**Finding the pressure that gives Li2S (antifluorite) the wanted lattice parameter a**

For Li2S (antifluorite), the lattice parameter a should come to 5.4733 Å, within 0.0100 Å, and the task is to find the pressure that does this. Calculations are made with MS2 in GPAW. The calculations can be set up at 0, 1.5, 3 and 6 GPa, and at no other settings.

First run: at 3 GPa, the value is 5.5642 Å.

So far the result is too high. It is known that pressure usually shortens the lattice parameters. That points to 6 GPa as the next setting, and it gives 5.4760 Å. With 5.4760 Å at 6 GPa, the target of 5.4733 Å is met. The search used two runs.